Tuning of MgSiN2 (I-42d) toward a target band gap by means of the strain along [001] under uniaxial stress

Runs at different values of the strain along [001] under uniaxial stress were performed with PBEsol in the unnamed plane-wave code in order to bring the band gap of MgSiN2 (I-42d) to 3.41 eV, within 0.01 eV. The settings accessible to the calculations are restricted to -1.6, -0.8, 0, +0.8 and +1.6 %.

The search is started at 0 %, which yields 3.37 eV.

A second run is required because the first value lies below the target and a single point does not indicate the direction. At -0.8 %, 3.39 eV is obtained.

A straight line through the last two results reaches the target at about -1.60 %. The nearest available setting, -1.6 %, gives 3.42 eV.

This result meets the target within the tolerance. The search was accordingly concluded, three runs having been made in all.